On the biaxial strain in the (100) plane required for a given strain normal to the plane of MgZn4O5 (Cm)

For MgZn4O5 (Cm), the biaxial strain in the (100) plane is sought at which the strain normal to the plane comes to −1.7 %, within 0.2 %. Each run is a calculation with PBE in VASP. The set of settings at which calculations were possible is limited to -2, -1, +1 and +2 %.

At +1 %, the initial run yields −1.0 %. The search has so far produced a value that is too high. As a crystal that is stretched in a plane usually gets thinner across it, the next run is made at +2 %, which returns −2.1 %. No available setting meets the target. The target of −1.7 % lies between the results for the neighbouring settings +1 % and +2 %, yet neither result falls within the tolerance. The closer of the two is +2 %, with −2.1 %. Linear interpolation between them reaches the target at approximately +1.6 %.